The task is to find the pressure at which the volume per atom of Al (fcc) reaches 15.7 Å³, within 0.1 Å³. We answer this with SevenNet-l3i5 calculations in SevenNet. The workflow can run calculations only at 0, 4, 8, 12 and 16 GPa.

The search begins with a run at 16 GPa, which gives 14.3 Å³.

The current value is too low. Since pressure lowers the volume per atom, the next setting has to lie on the side that corrects this, which is 12 GPa. It gives 14.7 Å³.

We moved in the right direction but are not there yet. Going further, to 8 GPa, gives 15.2 Å³.

The linear estimate from the last two runs is about 4.0 GPa, so the next run is at 4 GPa, the nearest available setting. It gives 15.7 Å³.

With that, the target is reached within the tolerance and the workflow stops.

The following table gives each run from the steps above, in the order in which they were made.

| pressure (GPa) | volume per atom (Å³) |
|---|---|
| 16 | 14.3 |
| 12 | 14.7 |
| 8 | 15.2 |
| 4 | 15.7 |